We determine, with PBEsol calculations in GPAW, the biaxial strain in the (0001) plane that brings the in-plane stress of Cu3Ge (P-6m2) to 2.9 GPa within 0.3 GPa. The available settings are limited to -1.5, -0.75, +0.75 and +1.5 %.

We start at −0.75 %, which gives −1.7 GPa. Given that more stretching needs more tensile stress and that the present value is too low, the next run uses +1.5 %. Its result is 2.8 GPa. This meets the target of 2.9 GPa within the tolerance, and no further runs are needed.